## Finding a crystal with a chosen elastic constant C44 among crystals that contain hafnium

Which of 14 crystals that contain hafnium had an elastic constant C44 of 113.3 GPa, within 6.0 GPa? To find out, we calculated the elastic constant C44 of one candidate at a time, using PET-MAD-S 1.6 in UPET 0.3.1.

Before starting, we collected the volume per atom of every candidate from earlier calculations, as shown in the following table.

```
candidate   structure  volume per atom (Å³)
ZrHf2Ti2N5     I4/mmm                11.048
HfTiAl4         F-43m                16.401
HfAlN2F         P-6m2                11.299
Zr2Hf2PC3        R-3m                14.100
Hf2Nb2VC5         R3m                11.267
YZrHf2          P-6m2                24.644
SrHfMoO6        F-43m                13.878
HfWC2          P4/mmm                11.146
Hf2SN2       P6_3/mmc                14.189
Hf4Te3SeS4        R3m                27.034
Ba2Hf2H3N3      P-4m2                14.950
HfTaC2         P4/mmm                11.697
ScHfN2           R-3m                11.496
ZrHfTi2N4        R-3m                10.733
```

Our choice was guided by earlier results for crystals that contain hafnium. In those, a larger volume per atom had mostly come with a lower elastic constant C44.

We started with Ba2Hf2H3N3. Its elastic constant C44 was 65.7 GPa.

The result was below the target. We therefore picked ZrHfTi2N4, with a smaller volume per atom of 10.733 Å³, and got 180.6 GPa.

Using a linear estimate from the last two results, we expected the target at a volume per atom of about 13.203 Å³. Among the remaining candidates, SrHfMoO6 was nearest, at 13.878 Å³. It gave 39.9 GPa.

A straight line through the last two results put the target at a volume per atom of about 12.237 Å³. Of the candidates left, HfTaC2 came nearest (11.697 Å³), and it gave 118.9 GPa.

That was close enough, and we had found the crystal we were after.